### Choice of biaxial strain in the (001) plane for a target mean nearest-neighbour distance of Sr (bcc)

Target: a mean nearest-neighbour distance of 4.0477 Å for Sr (bcc), within 0.0008 Å. The biaxial strain in the (001) plane is varied, and each run is calculated with PBEsol in Quantum ESPRESSO. The available settings are limited to -0.8, 0, +0.8 and +1.6 %.

We start at 0 % and obtain 4.0505 Å. The result so far is too high. The search continues on the side indicated by the fact that stretching a crystal usually moves its atoms apart, with -0.8 % giving 4.0475 Å. With the target of 4.0477 Å met within tolerance, no further run is needed. The search took two runs. An interpolation between runs gives about -0.747 % for exactly 4.0477 Å.